## Finding a crystal with a chosen minimum optical phonon frequency among crystals of three elements

We look for a crystal with a minimum optical phonon frequency of 108.82 cm⁻¹, give or take 8.00 cm⁻¹, among 10 crystals of three elements. Each candidate is calculated in turn with r2SCAN in GPAW 26.7.0.

From earlier calculations, the volume per atom of each candidate is already known. The values are listed below.

| candidate | volume per atom (Å³) |
|---|---|
| ZnCd3Se4 (Pm) | 27.110 |
| LiIn2Pd (Heusler) | 17.604 |
| TiCo2Sn (Heusler) | 13.905 |
| Fe2CoGe (F-43m) | 11.617 |
| Cs2SnI6 (Fm-3m) | 46.156 |
| CuAgSe (Cmcm) | 20.152 |
| ZnAl2S4 (spinel) | 17.945 |
| LiAlH4 (I4_1/a) | 8.824 |
| Fe2CoPb (F-43m) | 14.250 |
| Sc3C2Cl (P-3m1) | 14.998 |

In crystals of three elements, as earlier results show, the minimum optical phonon frequency mostly decreases as the volume per atom becomes larger. This served as our guide in the search.

Our first candidate, TiCo2Sn, gives a minimum optical phonon frequency of 211.87 cm⁻¹. To bring the value down, we take ZnCd3Se4, which has a larger volume per atom (27.110 Å³). This gives 32.89 cm⁻¹. The next candidate is chosen with a straight line through the last two results, which meets the target at a volume per atom of about 21.508 Å³. This is closest to CuAgSe (20.152 Å³), which gives 18.67 cm⁻¹. The result for CuAgSe moved away from the target, against the rule of thumb, so the volume per atom is not all that counts. We continue the search. Since the value is too low, the next choice is Fe2CoPb, with a smaller volume per atom of 14.250 Å³. Its result is 155.32 cm⁻¹. A straight-line estimate through the latest two results gives a volume per atom of about 16.258 Å³. Of the candidates not yet calculated, Sc3C2Cl lies nearest, at 14.998 Å³, and yields 110.63 cm⁻¹. This crystal is the one the search was after. Finding it took five runs in total.